### CoCu (WC type): solving for the thickness of a film with (11-20) faces that yields a given density of states near the Fermi level

Goal of this workflow: a density of states near the Fermi level of 1.12 states/eV per atom (within 0.01 states/eV per atom) for CoCu (WC type), reached by adjusting the thickness of a film with (11-20) faces. Each run is a PBEsol calculation in the unnamed plane-wave code. Calculations are possible at 3.7, 4.9, 6.1 and 7.4 Å, and at no other settings.

We start at 3.7 Å and get 1.05 states/eV per atom. With the first run at the end of the range already too low, every remaining candidate lies on one side. The workflow picks 4.9 Å and obtains 1.09 states/eV per atom. We are getting closer but are not there yet, so we continue to 7.4 Å and obtain 1.15 states/eV per atom. With the target bracketed by 4.9 Å and 7.4 Å, we pick 6.1 Å from the range between them and obtain 1.12 states/eV per atom. That is close enough to 1.12 states/eV per atom, and the search ends after four runs.